## Search among films with (110) faces for a given ionisation energy

The question is which of 10 films with (110) faces has an ionisation energy of 5.710 eV, within 0.080 eV. The ionisation energy is calculated with HSE06 in VASP, one candidate after the other. The structures used here come from an earlier relaxation with PBEsol. Earlier calculations give the band gap of every candidate. The values are listed below.

| candidate | crystal structure | film | band gap (eV) |
|---|---|---|---|
| CdTe(110) | zinc blende | 9.3 Å | 2.3 |
| CaTe(110) | rock salt | 8.9 Å | 2.4 |
| ZnCdTe2(110) | I-42d | 6.7 Å | 2.3 |
| TlCuSe2(110) | I-42d | 8.3 Å | 0.8 |
| NaBr(110) | rock salt | 10.5 Å | 4.8 |
| Sc2AlGaN4(110) | P4/mmm | 10.8 Å | 1.5 |
| RbI(110) | CsCl type | 15.4 Å | 4.2 |
| SrPbTe2(110) | – | 9 Å, Pb at the surface | 1.2 |
| AlSb(110) | zinc blende | 19.6 Å | 1.2 |
| Al5Ga2N7(110) | – | 11 Å, Ga at the surface | 3.7 |

Among films with (110) faces, a larger band gap mostly goes with a higher ionisation energy. Earlier results show this, and the search uses it.

Candidate 1 is AlSb(110), with a result of 5.259 eV. Too low. We pick a candidate with a larger band gap, CdTe(110) (2.3 eV). The result is 5.753 eV. This crystal meets the target of 5.710 eV. The search ends here.